# Biaxial strain in the (001) plane as a control on the mean nearest-neighbour distance of NaSr2LaTi4O12 (P-42m)

We search for the biaxial strain in the (001) plane that brings the mean nearest-neighbour distance of NaSr2LaTi4O12 (P-42m) to 2.0956 Å, with a tolerance of 0.0010 Å. Each run uses PET-OMat-S in UPET. The choice of settings is limited to -1.6, -0.8, 0, +0.8 and +1.6 %.

We start at 0 % and obtain 2.0917 Å.

The value so far is too low. Since stretching a crystal usually moves its atoms apart, the next run uses +0.8 %. It gives 2.0954 Å. The result lies within the tolerance, and the target of 2.0956 Å is met after two runs.